Here is how I looked for the pressure that brings the density of YAlO3 (cubic perovskite) to 5.47 g/cm³, within 0.02 g/cm³. All runs used PBEsol in VASP. Only 0, 5, 10, 15 and 20 GPa are available as settings for these runs.

The run at 15 GPa came first, with 5.82 g/cm³. With the current value too high, and given that pressure raises the density, the sensible next step was 5 GPa. It produced 5.60 g/cm³. A straight line through the last two runs reaches the target at about -0.9 GPa. The nearest setting available is 0 GPa, which gave 5.48 g/cm³. That was close enough, so the search ended after three runs.